This section searches for the biaxial strain in the (10-10) plane at which ZnS (P6_3mc) has a minimum direct gap of 2.017 eV, within 0.010 eV. The runs use PBEsol in VASP 6.6.1. No values are stored for settings other than -1.6, -0.8, 0, +0.8 and +1.6 %.

At 0 %, the starting run gives 2.099 eV. This is too high, and one run does not show which way to go, so a second run follows at -1.6 %. It gives 2.131 eV.

The last step went the wrong way, so the next run is on the other side, at +0.8 %. It gives 2.012 eV. That result is close enough to 2.017 eV, and the search stops after three runs.

All runs from the description above are collected here in the order of execution.

| strain (%) | minimum direct gap (eV) |
|---|---|
| 0 | 2.099 |
| -1.6 | 2.131 |
| 0.8 | 2.012 |